**Matching a target ionisation energy within a set of films with (010) faces**

The goal is an ionisation energy of 5.12 eV, within 0.10 eV, among 13 films with (010) faces. The candidates are calculated one by one with HSE06 in VASP 6.6.1. The crystal structures used here had been relaxed beforehand with PBEsol. For each candidate, the band gap is known from earlier work, and the table below summarises it.

| candidate | crystal structure | film | band gap (eV) |
|---|---|---|---|
| Ge3Te2S(010) | Cm | 6.1 Å | 0.811 |
| CsSO2F(010) | Pnma | 12.6 Å | 5.859 |
| Zn3Hg2SeS4(010) | Imm2 | 7.9 Å | 1.904 |
| SnS(010) | Pnma | 8.0 Å | 1.685 |
| TaVO5(010) | P2_1/m | 9.3 Å | 2.550 |
| SiGe4Sn(010) | Imm2 | 8.2 Å, H-capped | 1.509 |
| PtI2(010) | P2_1/c | 17.0 Å | 1.135 |
| V2O5(010) | – | 12 Å, O at the surface | 2.601 |
| GeSnTeSe(010) | Cm | 10.4 Å | 0.832 |
| GaCuSeS(010) | Cc | 11.5 Å | 2.288 |
| ScInN2(010) | C2/m | 8.1 Å | 0.588 |
| Al2GaSb3(010) | Imm2 | 13.0 Å | 1.209 |
| AlGa2Sb2As(010) | Imm2 | 6.4 Å | 0.470 |

To pick candidates, we rely on what earlier results for films with (010) faces show: those with a larger band gap mostly also have a higher ionisation energy.

Starting with TaVO5(010), the ionisation energy is 7.38 eV. That is too high, so a crystal with a smaller band gap is next: AlGa2Sb2As(010), whose band gap is 0.470 eV. It gives 5.10 eV. This crystal meets the tolerance, and the search closes after two runs.